Goal: an effective electron mass of 0.498 mₑ for Si2SnO6 (C2), within 0.006 mₑ, by tuning the pressure. Calculations: LDA in VASP 6.6.1. Runs are possible at 0, 4, 8 and 16 GPa and at no other setting.

At 0 GPa the result is 0.542 mₑ. My starting point was already at the end of the range, and the result there was too high. That leaves only one direction to go, so the next run was 4 GPa, which gave 0.500 mₑ. Good enough: the result is within tolerance, and I made two runs in total.